The question considered is which strain along [11-20] under uniaxial stress brings the band gap of SbI3 (P6_3) to 2.55 eV, with a tolerance of 0.01 eV. It is answered by GLLB-SC calculations in GPAW 26.7.0. Before the present calculations, each structure was relaxed with r2SCAN+D3(BJ). Calculations are available only at the following settings: -3.6, -2.4, -1.2 and 0 %.

The first run, at 0 %, gives 2.70 eV. A value that is too high at the outermost setting leaves only one direction open. This was the outcome of the first run, and the search continued with −2.4 %, which gave 2.59 eV. On a straight line through the last two results, the target lies at approximately −3.3 %. At −3.6 %, the closest available setting, the value is 2.53 eV. The search ends without a match. Settings −3.6 % and −2.4 % are neighbours, and their results bracket 2.55 eV, yet both fall outside the tolerance. Linear interpolation places the target at roughly −3.2 %. The nearest result is that of −3.6 %, namely 2.53 eV.